**Matching a target band gap within crystals that contain lead**

Goal: among 11 crystals that contain lead, find one whose band gap is 0.821 eV, allowing 0.070 eV either way. We run mBJ in VASP for one candidate at a time. Before these calculations, all structures were relaxed with r2SCAN.

The mean atomic mass is already known for every candidate, as listed below.

| candidate | structure | mean atomic mass (u) |
|---|---|---|
| Rb2SnPbF6 | P4/mmm | 61 |
| Cd2Pb3Te2Se3 | C2/m | 134 |
| Sr2TiPbO6 | Amm2 | 53 |
| NbPb2AsO6 | Pmm2 | 68 |
| Ag2GePbO4 | Ama2 | 70 |
| Sn2PbTe3 | P-3m1 | 138 |
| HgPbTeS | P3m1 | 142 |
| Ti2SnPbO6 | P4/mmm | 52 |
| BePbS2 | P3m1 | 70 |
| MgPb4Se2S3 | Cm | 111 |
| Ge3PbO8 | C2/m | 46 |

Earlier results for crystals that contain lead show that those with a higher mean atomic mass mostly have a smaller band gap. We use that to pick the next candidate. First up is Rb2SnPbF6, with a band gap of 3.106 eV. The result is above the target, so we move to a higher mean atomic mass and try HgPbTeS, at 142 u. It gives 0.784 eV. So this crystal matches within the tolerance, and the search stops here.